### Determination of the pressure at which KSi2BO6 (P2_12_12_1) attains a prescribed volume per atom

The following question is considered: at which pressure is a volume per atom of 11.8 Å³ obtained for KSi2BO6 (P2_12_12_1), within 0.1 Å³? It is answered by calculations with r2SCAN+D3(BJ)-ATM in the unnamed code. The settings open to calculation are restricted to 0, 1.5, 3 and 4.5 GPa.

The first run, at 0 GPa, gives 12.1 Å³.

The value obtained so far is too high. Since pressure lowers the volume per atom, the next run is made at 1.5 GPa, which gives 11.8 Å³. With this result the target of 11.8 Å³ is reached within the tolerance, and the search is ended.